For Cd3Cu3P4 (P-42m), the density is to reach 5.62 g/cm³, within 0.02 g/cm³. The pressure needed for this is found with PBE calculations in SIESTA. The calculations cover only the settings 0, 2, 4, 6 and 8 GPa.

The first run, at 0 GPa, gives 5.48 g/cm³. The result so far is too low. Since pressure raises the density, the next setting is 2 GPa. It gives 5.62 g/cm³. With this, the target is reached. Two runs were needed in total.